I wanted to know at which biaxial strain in the (001) plane the mean nearest-neighbour distance of ZrTiPb2O6 (Pmm2) reaches 2.0283 Å, within 0.0006 Å. I answered this with calculations using PBEsol in the unnamed code. I can only run the calculation at the following settings: -1, -0.5, 0, +0.5 and +1 %.

My first run was at 0 %, and the result is 2.0323 Å. So far the value is too high. Since stretching a crystal usually moves its atoms apart, I moved to −0.5 %, which gives 2.0294 Å. That was the right direction, but not far enough. The next run, at −1 %, gives 2.0265 Å. The target of 2.0283 Å lies between the results for −1 % and −0.5 %, two neighbouring settings, but neither result is within the tolerance. The closer of the two is −0.5 %, with 2.0294 Å. A straight line between the two results reaches 2.0283 Å at about −0.69 %.